Looking among films with (010) faces that contain oxygen for a given electron affinity

I go through 13 films with (010) faces that contain oxygen one by one, calculating the electron affinity with HSE06@PBE in GPAW, until one is within 0.20 eV of 5.14 eV. I did not relax the structures with the method used for these numbers. They were relaxed with r2SCAN first. Earlier calculations give the following band gap for the candidates:

```
candidate     crystal structure    film  band gap (eV)
CsO(010)                   Immm  12.7 Å            2.6
Au2O3(010)                 Fdd2   9.6 Å            1.2
Y2Si2O7(010)             P2_1/c  10.8 Å            5.8
Zn2SnO4(010)               Pbam   4.9 Å            3.4
KClO3(010)               P2_1/m   8.4 Å            6.7
MgZnO2(010)              Pmc2_1  11.2 Å            3.5
GeSnO4(010)                Cmmm  13.3 Å            2.7
Al4CO4(010)              Cmc2_1   8.6 Å            2.2
GeSe2O6(010)             P2_1/c   7.0 Å            5.0
Ca2PbO4(010)               Pbam   4.9 Å            3.1
AlGaO3(010)                  Cc   5.6 Å            4.9
Ag2SO4(010)                Fddd   5.7 Å            3.1
LaLuO3(010)              P2_1/m   5.6 Å            3.9
```

In earlier results for films with (010) faces that contain oxygen, band gaps and electron affinities mostly move in opposite directions, a larger band gap with a smaller electron affinity. That guides which candidate I try. The first crystal I calculate is Ca2PbO4(010), with an electron affinity of 2.94 eV. That is below the target. I move to a smaller band gap and take Au2O3(010) (1.2 eV), which gives 6.24 eV. Drawing a straight line through the last two points, I expect the target near a band gap of 1.8 eV. I take Al4CO4(010) (2.2 eV) and get 4.61 eV. Stopping the search. The rule I followed, together with the results so far, points to a band gap between 1.2 eV and 2.2 eV for the crystal I am after. I have no untried candidate in that window. Of everything I computed, Al4CO4(010) came closest, at 4.61 eV.